Sought: one of 12 crystals of three elements with a minimum direct gap of 4.3 eV, within 0.1 eV. Candidates are calculated one at a time with vdW-DF-cx in SIESTA 5.4.2. The table gives the volume per atom of every candidate from earlier calculations.

| candidate | structure | volume per atom (Å³) |
|---|---|---|
| ZnGeO2 | P4/nmm | 12.897 |
| MgGeO2 | Cmc2_1 | 12.149 |
| AlGa2N3 | I-4m2 | 11.288 |
| GeSnSe2 | Cm | 25.413 |
| MoTeSe | P-3m1 | 22.959 |
| LaAlO3 | R-3c | 10.953 |
| ScBO3 | R-3c | 9.956 |
| ZnIn2O4 | spinel | 13.040 |
| AlGa2As3 | I-4m2 | 23.627 |
| CdSiAs2 | I-42d | 24.410 |
| MgTiO3 | R-3 | 10.407 |
| Cd2SeS | P-4m2 | 27.213 |

Within crystals of three elements, earlier results show volume per atom and minimum direct gap mostly moving in opposite directions, a larger volume per atom with a smaller minimum direct gap. This guides the search.

AlGa2N3 is calculated first and gives 2.4 eV.

The value lies below the target, so ScBO3 is chosen for its smaller volume per atom, 9.956 Å³. It yields 4.3 eV.

This meets the target within the tolerance, so the search ends here with this crystal.